Search over strain along [010] under uniaxial stress for SrZrO3 (Pnma): the transverse strain should come to −0.36 % within 0.04 %. Calculations: PBEsol, VASP 6.6.1. Only the settings -1.5, -0.75, +0.75 and +1.5 % are open for runs.

The first run, at −0.75 %, gives 0.18 %. Current value: too high. It is known that a crystal that is stretched in one direction usually shrinks across it. This points to +1.5 % as the next setting, and it gives −0.37 %. That lies close enough to the target of −0.36 %, and the search stops here after two runs. Between the runs, an interpolation puts exactly −0.36 % at about +1.459 %.